### Searching crystals of three elements for a chosen mean nearest-neighbour distance

This example searches 16 crystals of three elements for a mean nearest-neighbour distance of 2.25 Å, within 0.04 Å. Using UPET with PET-OMAD-S, we calculate the candidates one by one. For each candidate we already know the mean atomic mass, as the following table shows.

| candidate | mean atomic mass (u) |
|---|---|
| ZnSiSb2 (I-42d) | 84 |
| In2BAs3 (P3m1) | 78 |
| Ti7NbN8 (C2/m) | 34 |
| Hf3Si3N8 (P-6) | 52 |
| Pd5PtGe3 (Amm2) | 105 |
| In2BP3 (I-4m2) | 56 |
| Rb2IF (P4/mmm) | 79 |
| LuPd2Sb (Heusler) | 127 |
| Al6PN5 (P31m) | 22 |
| SiGeO4 (P2) | 27 |
| Si4GeSn3 (Cmm2) | 68 |
| Sc4Te2Se (R-3m) | 73 |
| AgSiB (P6_3/mmc) | 49 |
| ZnCdPt2 (P4/mmm) | 142 |
| ZnGa3N4 (P-43m) | 41 |
| MgCdS2 (R3m) | 50 |

The choice is guided by earlier results for crystals of three elements. In these, a higher mean atomic mass mostly comes with a larger mean nearest-neighbour distance.

Our first choice is MgCdS2, and its mean nearest-neighbour distance turns out to be 2.46 Å. Too high. Ti7NbN8, with a lower mean atomic mass of 34 u, comes next. It yields 2.10 Å. Joining the last two results with a straight line points to a mean atomic mass near 41 u. The closest remaining candidate is ZnGa3N4, at 41 u, which yields 1.95 Å. With ZnGa3N4, the value moved away from the target rather than towards it. The mean atomic mass alone does not decide the outcome, so the search goes on. As the value falls short of the target, a crystal with a higher mean atomic mass is chosen next. This is AgSiB, at 49 u, and the result is 2.27 Å. With this result the search ends: this crystal is the one that was looked for.